Goal: find the biaxial strain in the (001) plane at which RbLaAu4O8 (I-4) has a mean nearest-neighbour distance of 2.0783 Å, within 0.0007 Å. We use PBEsol calculations in VASP. Values are available at -3.6, -2.4, -1.2 and 0 %. Other settings have no entries.

First run: at 0 %, 2.0918 Å. The last value was too high. It is known that stretching a crystal usually moves its atoms apart. The next run therefore uses -1.2 %, and the result is 2.0867 Å. A linear estimate places the target at about -3.2 %. So the next run is at -3.6 %, which gives 2.0780 Å. That is within the tolerance. In total the search took three runs.